Which of 12 crystals of space group I4/mmm has a heat capacity at 300 K of 20.2 J/(K·mol of atoms), within 0.2 J/(K·mol of atoms)? The heat capacity at 300 K is calculated with PBEsol in VASP, one candidate at a time.

The mean atomic mass of every candidate is already known and is listed below.

| candidate | mean atomic mass (u) |
|---|---|
| YSc2N3 | 37 |
| CaRh2Si2 | 60 |
| SrCd2Si2 | 74 |
| YOs2Si2 | 105 |
| ScAu2 | 146 |
| Al3Ru2 | 57 |
| TlPd3 | 131 |
| YNi2Si2 | 52 |
| LuNi2B2C | 54 |
| WMo2 | 125 |
| LaNi2P2 | 64 |
| CaRu2Ge2 | 77 |

In crystals of space group I4/mmm, as earlier results show, the heat capacity at 300 K is mostly higher where the mean atomic mass is higher. This points to which candidate to take.

The search starts with WMo2, which gives 23.9 J/(K·mol of atoms). The value exceeds the target, which points to a crystal with a lower mean atomic mass. YNi2Si2 has 52 u, and its calculation gives 22.9 J/(K·mol of atoms). This is too high, so the next candidate should have a lower mean atomic mass: YSc2N3, with 37 u. It gives 20.3 J/(K·mol of atoms). Since this result lies within the tolerance, this crystal is the one sought.